### Finding the biaxial strain in the (110) plane that gives AlBP2 (P-4m2) the wanted band gap

This search concerns AlBP2 (P-4m2). We want the biaxial strain in the (110) plane at which its band gap is 0.450 eV, within 0.009 eV. All runs use PBEsol in GPAW 26.7.0. The available settings are -2.25, -1.5, -0.75 and 0 %. No other values can be used.

At 0 %, the first run gives 0.505 eV. Our first run took an end setting. The value came out too high. So we can only move in one direction. We try -1.5 % and get 0.385 eV. A linear estimate from the last two runs gives about -0.69 %. The nearest setting available is -0.75 %. There we get 0.446 eV. That meets the target of 0.450 eV. No more runs are needed.

The following table gives each run from the steps above, in the order they were made.

| strain (%) | band gap (eV) |
|---|---|
| 0 | 0.505 |
| -1.5 | 0.385 |
| -0.75 | 0.446 |